Finding the strain along [0001] under uniaxial stress that gives AlGaBi2 (P3m1) a target volume per atom

The question is which strain along [0001] under uniaxial stress gives AlGaBi2 (P3m1) a volume per atom of 31.32 Å³, within 0.04 Å³. Runs at several settings with PBEsol in ABINIT answer it. For reference, the available settings are -4.5, -3, -1.5 and 0 %, and no others.

We begin at 0 %, which gives 31.88 Å³. It is known that stretching a crystal usually gives it more volume. With the current value too high, the next setting to try is -1.5 %, which yields 31.61 Å³. A straight line through the last two runs reaches the target at about -3.1 %. The nearest available setting is -3 %, which gives 31.34 Å³. The value is now close enough to 31.32 Å³, and the search ends after three runs.